Here I look among 8 crystals that contain magnesium for one with a mean nearest-neighbour distance of 2.5561 Å within 0.0300 Å, calculating each candidate in turn with MACE-MPA-0 in MACE. The table lists the mean atomic mass, which I already have for all candidates.

| candidate | structure | mean atomic mass (u) |
|---|---|---|
| Mg2ZnO3 | P3m1 | 27 |
| MgSnSb2 | Ima2 | 97 |
| MgAs2O5 | Cmcm | 32 |
| MgZrO3 | Cmcm | 33 |
| MgZnS2 | Cm | 38 |
| Mg2CdSeS2 | Cmc2_1 | 51 |
| Y2MgSe4 | spinel | 74 |
| Mg2HfTiO6 | R3 | 37 |

I choose using a trend from earlier results for crystals that contain magnesium: where the mean atomic mass is higher, the mean nearest-neighbour distance is mostly larger as well.

I start with MgSnSb2, whose mean nearest-neighbour distance comes out as 2.9924 Å. To bring the value down I need a lower mean atomic mass, so I calculate Y2MgSe4 (74 u) and find 2.7027 Å. The value is too high, so the next candidate is MgZnS2, with a lower mean atomic mass of 38 u. It yields 2.3862 Å. I draw a straight line through the last two results. It meets the target at a mean atomic mass near 57 u, so I take Mg2CdSeS2, with 51 u, and get 2.5116 Å. Result of the search: none. With the rule I applied and the values obtained in four runs, the wanted mean atomic mass should be between 51 u and 74 u. I checked the untried candidates, and none of them has a mean atomic mass in that range. The nearest of the computed results belongs to Mg2CdSeS2, at 2.5116 Å.